Task: find the biaxial strain in the (10-10) plane at which the density of Al5GaN6 (P31m) reaches 3.611 g/cm³, within 0.008 g/cm³. Calculations use PBEsol in VASP 6.6.1. Results can be obtained only for 0, +1, +2 and +3 %.

At +2 %, the first calculation gives 3.659 g/cm³.
Current result: too high. From physics, stretching a crystal usually lowers its density. So the search moves to +3 %. Result: 3.606 g/cm³.
That meets the target of 3.611 g/cm³ within the tolerance. No further runs are needed.